The aim was to find the thickness of a film with (110) faces at which the ionisation energy of AlSb (zinc blende) reached 4.97 eV, within 0.01 eV. This was done with rVV10 calculations in VASP. The calculations were restricted to the settings 4.4, 6.6, 8.8 and 11 Å, and no other values were accessible.

The search began at 4.4 Å, which gave 5.19 eV. Since the first run was at the limit of the range and gave too high a value, every remaining candidate lay on one side of it. The following run used 6.6 Å and returned 4.97 eV. That value was close enough to 4.97 eV, and no further runs were made. In total the search took two runs.